Which of these 12 films with (11-20) faces reaches an electron affinity of 3.72 eV, to within 0.10 eV? Candidates were calculated one by one, HSE06@PBE in GPAW 26.7.0. All calculations use structures relaxed previously with PBE.

For reference, here is the band gap of every candidate, taken from earlier calculations:

```
candidate              crystal structure                     film  band gap (eV)
CaCN2(11-20)                        R-3m                    5.6 Å          3.505
K4ZnP2(11-20)                       R-3m                    5.7 Å          1.118
Al2SbAs(11-20)                       R3m                    6.3 Å          0.657
Ge2SnTe2Se(11-20)                   P3m1                    4.2 Å          1.248
GaInP2(11-20)                       P3m1                    4.0 Å          2.627
Ga5In10Sb4As11(11-20)                  –  11 Å, Sb at the surface          1.102
ZnSe(11-20)                     wurtzite                    6.1 Å          3.163
Cd3Te2Se(11-20)                     P3m1                    4.6 Å          2.590
SrMg2Bi2(11-20)                    P-3m1                    9.7 Å          1.173
Al2O3(11-20)                         R-3                    9.7 Å          5.430
CdHgSeS(11-20)                         –   8 Å, Se at the surface          1.761
BaSrO2(11-20)                       R-3m                    9.6 Å          2.795
```

In films with (11-20) faces, the band gap and electron affinity have mostly moved in opposite directions in earlier results: a larger band gap, a smaller electron affinity. That is used to pick the next candidate. I started with BaSrO2(11-20). Result: 1.19 eV. Since the value is too low, a smaller band gap is needed. Ga5In10Sb4As11(11-20), with 1.102 eV, gives 3.93 eV. Fitting a line through the last two results gives a band gap of roughly 1.232 eV. Of the remaining crystals, Ge2SnTe2Se(11-20) comes closest with 1.248 eV, and gives 3.79 eV. That is close enough to 3.72 eV to be within the tolerance, so this crystal is the one sought.